The question addressed was at what share of Se replaced by Te the mean nearest-neighbour distance of MgZnSe2 (R3m) would be 2.674 Å, with a tolerance of 0.010 Å. It was answered by a series of MACE-MPA-0 calculations in MACE. Only the settings 0, 25, 50, 75 and 100 % were accessible to the calculations.

The first run, at 50 %, gave 2.618 Å.

The result fell short of the target. With only one run, the direction of change was not yet known, so a further run was made at 0 %, which gave 2.520 Å.

The last two results, joined by a straight line, pointed to roughly 79 %. Since 75 % was the nearest available setting, the run was made there, giving 2.673 Å.

The value was within the tolerance, so the search concluded after three runs.